Finding a crystal with a wanted Young's modulus among crystals that contain sodium

In this example, the question is which of 9 crystals that contain sodium has a Young's modulus of 47 GPa, within 1 GPa. We calculate the Young's modulus for one candidate at a time, using PBEsol+D3(BJ) in SIESTA. Earlier calculations give the volume per atom of each candidate, listed in the table below.

| candidate | volume per atom (Å³) |
|---|---|
| NaCdF3 (cubic perovskite) | 16.3 |
| Na4Br3Cl (Pm-3m) | 23.8 |
| NaBr (rock salt) | 24.5 |
| Na4BrCl3 (Pm-3m) | 21.9 |
| Na2BrCl (P4/mmm) | 22.9 |
| NaCl (rock salt) | 20.9 |
| NaAgAu2F8 (I422) | 13.7 |
| NaLi3O2 (Pn-3m) | 9.6 |
| Na5Li3Te4 (P-43m) | 27.0 |

What do earlier results for crystals that contain sodium tell us? Mostly, a larger volume per atom goes together with a lower Young's modulus, and we will let this guide the choice.

The first candidate is NaBr, and its Young's modulus comes out as 38 GPa. That falls short, so the next candidate is NaCl, with a smaller volume per atom of 20.9 Å³. Its result is 45 GPa. This is too low, so a crystal with a smaller volume per atom is taken next: NaCdF3, with 16.3 Å³. It gives 48 GPa. This is the crystal we were looking for, so the search is finished.